# A search among crystals that contain scandium for a given transverse speed of sound

We searched among 14 crystals that contain scandium for one with a transverse speed of sound of 2.471 km/s, within 0.100 km/s, calculating the transverse speed of sound with MACE-MPA-0 in MACE for one candidate at a time.

The known values of the mean atomic mass for the candidates are collected in the following table.

```
candidate      structure  mean atomic mass (u)
Sc6TiTe2           P-62m                    64
YScN2             P4/nmm                    40
ScInCu2S4         P222_1                    52
YSc2Cu3O6           C2/m                    39
Ba2ScBiO6          Fm-3m                    62
Sc7ZrN8            Fm-3m                    32
YSc2N3              Cmcm                    37
Sc2AlGaN4            I-4                    30
Ba2Sc4ZrHfO12         Pm                    46
Y3Sc4InN8             Pm                    42
Sc2AsPO8           I-4m2                    27
Sc2ZrAs2Se2         Pmmm                    70
ScCoPd              Imma                    70
YSc2GaN4          P4/mmm                    38
```

The choice of candidates was guided by earlier results for crystals that contain scandium, in which a higher mean atomic mass mostly goes together with a lower transverse speed of sound.

1. For the first candidate, YSc2N3, we obtain a transverse speed of sound of 5.464 km/s.
2. As the value lies above the target, the search continued with ScCoPd, which has a higher mean atomic mass of 70 u and gives 2.434 km/s.

The crystal thus meets the target of 2.471 km/s within the tolerance and is the one the search was aimed at.